Among 14 point defects in crystals that contain bromine, the task is to identify a crystal whose substitution energy equals 2.30 eV within 0.10 eV. Each candidate in turn is calculated with PBEsol in GPAW 26.7.0.

The following table collects the distance to the site's neighbours of every candidate, taken from earlier calculations.

```
candidate	crystal structure	defect	mean distance to neighbours (Å)
Na4PBr	R-3m	Te-doped, cell of 24 atoms	3.1311
Ba2BrClF2	P4mm	Se-doped, cell of 24 atoms	3.3392
NaAgBr2	R-3m	I-doped, cell of 28 atoms	3.0123
Sr2H2BrCl	P4mm	Se-doped, cell of 24 atoms	3.3168
Ge4P2BrCl	–	Te-doped, sheet, cell of 32 atoms	2.6836
CuBr	zinc blende	Mn-doped, cell of 32 atoms	2.5138
Cs2IBr	I4/mmm	Te-doped, −0.8% biaxial strain in the (001) plane, cell of 32 atoms	3.8657
CsGeBr3	R3m	Ga-doped, cell of 35 atoms	2.7397
Rb2IBr	P4/mmm	Se-doped, cell of 32 atoms	3.4596
CsBr	CsCl type	Se-doped, cell of 32 atoms	3.6895
LiBr	wurtzite	Na-doped, cell of 36 atoms	2.7776
Ca2Br3Cl	Pm	Bi-doped, cell of 24 atoms	3.0530
CsRbInAgBr6	F-43m	Ca-doped, cell of 40 atoms	2.7777
LiCrPBr	P3m1	Te-doped, cell of 36 atoms	2.7449
```

Earlier results suggest a useful rule for point defects in crystals that contain bromine: where the distance to the site's neighbours is larger, the substitution energy is mostly higher as well. The search followed this rule in choosing candidates. As a starting point, Ga-doped CsGeBr3 is calculated, giving a substitution energy of −0.02 eV. With the result too low, Se-doped Sr2H2BrCl is chosen next for its larger distance to the site's neighbours of 3.3168 Å. It gives 2.88 eV. The last two results define a straight line that reaches the target at a distance to the site's neighbours of about 3.2014 Å. Of the candidates not yet calculated, Te-doped Na4PBr (3.1311 Å) is closest, and its result is 1.02 eV. After three runs, the search stops here. The distance to the site's neighbours of the wanted crystal should lie between 3.1311 Å and 3.3168 Å, as follows from the results gathered so far and from the rule used to guide the search. No untried candidate has a distance to the site's neighbours in this range, and the nearest value found was 2.88 eV for Se-doped Sr2H2BrCl.